### A beginner's guide to choosing among crystals that contain phosphorus by mean nearest-neighbour distance

We want to find, among 8 crystals that contain phosphorus, a crystal with a mean nearest-neighbour distance of 2.580 Å, allowing 0.008 Å either way. The mean nearest-neighbour distance is calculated for one candidate after another with PBE in Quantum ESPRESSO.

The table below gives the mean atomic mass of each candidate, which we know beforehand.

| candidate | structure | mean atomic mass (u) |
|---|---|---|
| AlGa3InP5 | Imm2 | 50.58 |
| AlInBiP | Pmm2 | 95.44 |
| AlGaIn2As3P | P3m1 | 72.76 |
| Al3GaP4 | P-43m | 34.32 |
| BP | WC type | 20.89 |
| BaGaCuP2 | I-4m2 | 66.51 |
| LiAu2P2 | I4/mmm | 92.57 |
| Al7As4P3 | C2 | 41.53 |

For crystals that contain phosphorus, earlier results suggest that a higher mean atomic mass usually goes with a larger mean nearest-neighbour distance. This helps us decide which candidate to try.

1. First up is Al7As4P3, for which we obtain 2.415 Å.
2. We are below the target, so we go to AlGaIn2As3P, whose mean atomic mass of 72.76 u is higher. This gives 2.516 Å.
3. From a linear estimate through the last two points, the target lay near a mean atomic mass of 92.55 u. The nearest candidate left was LiAu2P2, with 92.57 u. Its result was 2.541 Å.
4. Too low. The next candidate should have a higher mean atomic mass, so we take AlInBiP, at 95.44 u, and get 2.579 Å.

This is within the tolerance of the target, so this crystal is the one we were looking for.